Among 9 crystals of space group P4/mmm, I am looking for one with a formation energy of -0.2549 eV/atom, within 0.0600 eV/atom. I calculate the formation energy one candidate at a time with rMS-RPBEl in VASP.

Before choosing, I collected the mean nearest-neighbour distance of each candidate from earlier calculations, as shown in the following table.

```
candidate  mean nearest-neighbour distance (Å)
NbMo2                                    2.754
In4NiPd                                  2.703
TaFePb2O6                                2.132
FeSi2                                    2.342
TaAlPb2O6                                2.103
TaIr                                     2.788
In4NiAg                                  2.715
TaMo2                                    2.751
RuSi2                                    2.379
```

I used a trend from earlier results for crystals of space group P4/mmm. Those with a larger mean nearest-neighbour distance mostly also have a higher formation energy.

The first candidate is TaAlPb2O6, with a formation energy of -2.0038 eV/atom. The value is below the target. I therefore chose NbMo2, with its larger mean nearest-neighbour distance of 2.754 Å, and got -0.1073 eV/atom. From a linear estimate over the last two runs, the mean nearest-neighbour distance should be about 2.703 Å. The closest remaining candidate is In4NiPd at 2.703 Å, which gives -0.2821 eV/atom. This crystal meets the target of -0.2549 eV/atom, and I stopped the search here.